### Search over share of Se replaced by S for a target mean nearest-neighbour distance of La2Se2O (P2_1/c)

It is to be determined at which share of Se replaced by S the mean nearest-neighbour distance of La2Se2O (P2_1/c) is 2.6104 Å, with a tolerance of 0.0060 Å. PBEsol calculations in VASP are used for this. Runs are possible at 0, 12.5, 62.5, 87.5 and 100 % and at no other settings.

A first run was made at 100 %, giving 2.5762 Å.

Since the first run, at an extreme setting, gave a value that was too low, the settings on one side only are left. The next run is made with 62.5 %, giving 2.5933 Å.

A straight line through the last two runs reaches the target at about 25 %. The nearest available setting, 12.5 %, was run next and gave 2.6241 Å.

No available setting meets the tolerance. The results for the neighbouring settings 12.5 % and 62.5 % enclose the target of 2.6104 Å, and the closer of the two is obtained with 12.5 %, at 2.6241 Å. Linear interpolation between them places the target at about 35 %.